This search varies the biaxial strain in the (001) plane for Sn4Se3S5 (Cm). The target is a volume per atom of 24.11 Å³, give or take 0.03 Å³. The calculations use PET-MAD-S 1.6+D3(BJ) in UPET 0.3.1. Calculations can be done for 0, +0.75, +1.5 and +2.25 % and for no other setting.

At +0.75 %, the first run yields 24.30 Å³. So far the result is too high. Since stretching a crystal usually gives it more volume, the next run uses 0 %. The result is 24.09 Å³. This result meets the target. The search stops after two runs.